## Finding a target elastic constant C11 among crystals of space group R3m that contain oxygen

Which of 15 crystals of space group R3m that contain oxygen has an elastic constant C11 of 274 GPa, within 6 GPa? We calculate the elastic constant C11 for one candidate at a time, with MACE-MPA-0 in MACE. The volume per atom of every candidate is known from earlier calculations. Here they are.

```
candidate    volume per atom (Å³)
Mg2Zn2HgO5                 13.348
MgAl3GaCuO8                10.002
ScZn3InO6                  12.918
MgCu4O5                    11.764
TiSbO3                     13.853
Mg2Zn2CdO5                 13.168
MgSeO                      16.442
SrZrO2                     18.115
Mg3Cd4O7                   14.911
GaAsO3                     13.348
Zn3Ga2O6                   11.600
KNbO3                      13.724
LaScCO                     15.285
Al2CO                      11.638
Zn3CdO4                    13.461
```

The volume per atom helps us here. In earlier results for crystals of space group R3m that contain oxygen, crystals with a larger volume per atom mostly had a lower elastic constant C11. First we calculate Zn3CdO4. Its elastic constant C11 is 166 GPa. This lies below the target. So we move to a smaller volume per atom. MgAl3GaCuO8 has 10.002 Å³ and gives 297 GPa. This is too high. So we pick a crystal with a larger volume per atom: Zn3Ga2O6, with 11.600 Å³. It gives 213 GPa. The search ends here without a match. From the results so far and the rule behind the search, the wanted crystal should have a volume per atom between 10.002 Å³ and 11.600 Å³. No untried candidate falls in that range. The closest result was that of MgAl3GaCuO8, at 297 GPa.